For Na2LaNdO4 (I-4m2), the strain along [110] under uniaxial stress is varied until the mean nearest-neighbour distance reaches 2.430 Å within 0.001 Å, with each run calculated by MACE-MPA-0 in MACE. The choice is limited to 0, +1, +2 and +3 %, because runs were possible only at these settings.

A first run at 0 % results in 2.423 Å.

Up to this point the value was too low. It is known that stretching a crystal usually moves its atoms apart, so the search moved to +1 % and obtained 2.426 Å.

A straight line through the last two runs reaches the target at about +2.3 %. The nearest available setting is +2 %, which gives 2.430 Å.

This meets the target within the tolerance, which ended the search.